# Which biaxial strain in the (001) plane gives Al2GaAs2P (I-4m2) the volume per atom we want

I search for the biaxial strain in the (001) plane that gives Al2GaAs2P (I-4m2) a volume per atom of 22.557 Å³, within 0.030 Å³. The runs use GFN1-xTB in tblite. I can run the calculations at 0, +1, +2 and +3 % and at no other settings.

I start at 0 % and get 22.175 Å³. At this point the result is too low, and stretching a crystal usually gives it more volume. That points to +2 %, and the run there gives 22.543 Å³. That is within the tolerance, and the search stops here.